Among 10 crystals that contain magnesium, a minimum direct gap of 3.99 eV, within 0.10 eV, is sought. Each candidate is calculated in turn with r2SCAN in VASP. The structures used here were relaxed with PBE in advance.

The following table gives the known mean atomic mass of each candidate.

```
candidate   structure  mean atomic mass (u)
MgZn3O4          P3m1                 35.56
Mg4ZnO5          C2/m                 24.26
MgSnPb4S6        P2/m                 97.01
Mg3ZnO4        P4/mmm                 25.29
Mg2ZnHgTe4        R3m                103.12
MgZn2N2         P-3m1                 36.62
MgZn2CdO4        P3m1                 41.43
MgZn7O8            Pm                 38.12
MgZn2Cd2S5        R3m                 54.02
MgSO               R3                 24.12
```

The choice is guided by earlier results for crystals that contain magnesium: a higher mean atomic mass usually comes with a smaller minimum direct gap.

The search starts with Mg4ZnO5, which gives 4.45 eV. This is too high, so the next candidate has a higher mean atomic mass: MgZn3O4, with 35.56 u. It gives 1.54 eV. The last two results, joined by a straight line, suggest a mean atomic mass of about 26.05 u. The nearest candidate still available is Mg3ZnO4 at 25.29 u. It gives 4.03 eV. The result is within the tolerance. This crystal is the one sought, found after three runs.